Using PBEsol in Quantum ESPRESSO, I searched for the biaxial strain in the (001) plane that brings the minimum direct gap of SiGeSn2O8 (Pm) to 1.02 eV, within 0.01 eV. The structures used here had already been relaxed with PBE. Runs can be done at 0, +0.5, +1 and +1.5 % and at no other setting.

At 0 %, the first run gave 1.14 eV. Starting from the extreme setting gave a result above the target, so there was only one direction left to go. I moved to +0.5 %, and the result was 1.08 eV. Following a straight line through the last two runs leads to about +1.00 %. The nearest available setting, +1 %, gave 1.02 eV. Since this lies within the tolerance, no further runs were needed. The search took three runs in total.